This example shows how to search 13 films that contain silicon for an electron affinity of 3.46 eV, to within 0.09 eV, by calculating the electron affinity of one candidate at a time with PBEsol in VASP.

Earlier calculations provide the following values of the band gap for the candidates.

```
candidate        crystal structure                    film  band gap (eV)
Si3C(100)                   Pmn2_1                  10.0 Å           0.44
Si3Ge2Sn(11-20)               P3m1         8.1 Å, H-capped           1.11
Si4GeC(100)                   Imm2                   3.6 Å           0.20
CuSi2N3(110)                Cmc2_1                  14.2 Å           2.16
HfSiO4(100)                 P4/nbm                  10.1 Å           3.93
WSiO4(110)                  I4_1md                   8.7 Å           0.34
MgSiO3(100)                   C2/m                  20.7 Å           3.28
TiPdSi2(010)                Pmc2_1                   4.8 Å           0.18
Si3GeC2(100)                  Imm2                   8.0 Å           0.21
Si6Sb2N4O3(010)                  –  8 Å, Sb at the surface           1.36
SiGe(0001)                P6_3/mmc        19.3 Å, H-capped           0.73
SiGe2Sn(10-10)              P6_3mc         7.1 Å, H-capped           0.68
Si2SnN4(010)                P2_1/m                   6.1 Å           0.76
```

For films that contain silicon, earlier results suggest that the electron affinity is mostly smaller where the band gap is larger. This is our guide in choosing the next candidate. We start with CuSi2N3(110), whose electron affinity comes out as 2.55 eV. We are below the target, so we go to Si2SnN4(010), whose band gap is smaller at 0.76 eV. This gives 5.19 eV. A linear estimate from the last two results suggests a band gap of about 1.68 eV. Among those left, Si6Sb2N4O3(010) is nearest at 1.36 eV. Its result is 2.83 eV. The last two results define a straight line that reaches the target at a band gap of about 1.20 eV. Si3Ge2Sn(11-20), with 1.11 eV, is the closest of the remaining crystals, and it gives 3.44 eV. That is close enough to the target of 3.46 eV, so the search ends with this crystal.